Choice of a crystal among crystals of space group P4/mmm by formation energy

Of 11 crystals of space group P4/mmm, one is sought whose formation energy comes to −1.540 eV/atom, within 0.100 eV/atom. Each candidate is calculated in turn with PBEsol in VASP 6.6.1. From earlier calculations, the candidates have the following values of mean nearest-neighbour distance:

| candidate | mean nearest-neighbour distance (Å) |
|---|---|
| Mg4GeC | 2.5147 |
| BaAlS2F | 2.3945 |
| CaEuTi2O6 | 2.0878 |
| Sr2TaInO6 | 2.1447 |
| LaSn2Pb | 3.3819 |
| Ca2ZrPbO6 | 2.2270 |
| ScAlGa2O6 | 1.9909 |
| Al7GaN8 | 2.0178 |
| TaRu | 2.7284 |
| Ca2MgSbN | 2.4790 |
| ZrZnSeO2 | 2.3157 |

Among crystals of space group P4/mmm, a larger mean nearest-neighbour distance has mostly gone with a higher formation energy in earlier results, and the search uses this as a guide.

Starting with LaSn2Pb, the result is −0.592 eV/atom. To lower the result, a crystal with a smaller mean nearest-neighbour distance is taken: Mg4GeC (2.5147 Å). Its result is 0.115 eV/atom. This goes against the rule of thumb: the value for Mg4GeC lies further from the target. Other factors besides the mean nearest-neighbour distance play a part. To lower the result, a crystal with a smaller mean nearest-neighbour distance is taken: ScAlGa2O6 (1.9909 Å). Its result is −1.572 eV/atom. This is the crystal that was looked for, and the search stops here.